We want to find which of 13 films that contain gallium has an ionisation energy of 5.113 eV, within 0.050 eV. We calculate the ionisation energy for one candidate at a time with PBEsol in VASP. The crystal structures come from an earlier relaxation with PBE. The table below lists the band gap for each candidate, taken from earlier calculations.

| candidate | crystal structure | film | band gap (eV) |
|---|---|---|---|
| AlGa2As3(11-20) | P3m1 | 8.1 Å | 1.050 |
| GaBiO3(001) | C2/m | 20.7 Å | 1.775 |
| AlGaSe3(010) | Cc | 10.3 Å | 1.665 |
| Ga4TeSe5(010) | – | 12 Å, Te at the surface | 1.112 |
| GaAlSb2(11-20) | R3m | 13.2 Å | 0.616 |
| GaInP2(11-20) | P3m1 | 8.1 Å | 1.630 |
| Na2LiGaAs2(110) | Cmce | 13.9 Å | 0.677 |
| AlGa2SbAs2(11-20) | P3m1 | 6.3 Å | 0.268 |
| GaCuSe2(110) | I-42d | 8.0 Å | 0.972 |
| GaInS3(010) | Cm | 5.8 Å | 1.884 |
| GaCuTe2(110) | I-42d | 8.6 Å | 0.887 |
| Ga3SbAs2(11-20) | P3m1 | 8.4 Å | 0.820 |
| GaIn2Sb2As(11-20) | P3m1 | 9.0 Å | 0.729 |

To choose the next candidate, I rely on earlier results for films that contain gallium: those with a larger band gap mostly have a higher ionisation energy.

For the first candidate, Ga3SbAs2(11-20), we obtain 4.823 eV.

Because the result is too low, we move to a larger band gap and choose Ga4TeSe5(010) (1.112 eV). Its result is 5.250 eV.

Drawing a straight line through the last two points, we find the target at a band gap of roughly 1.018 eV. We choose AlGa2As3(11-20), whose band gap of 1.050 eV lies closest, and obtain 5.134 eV.

The result falls within the tolerance, so this is the crystal the search is after.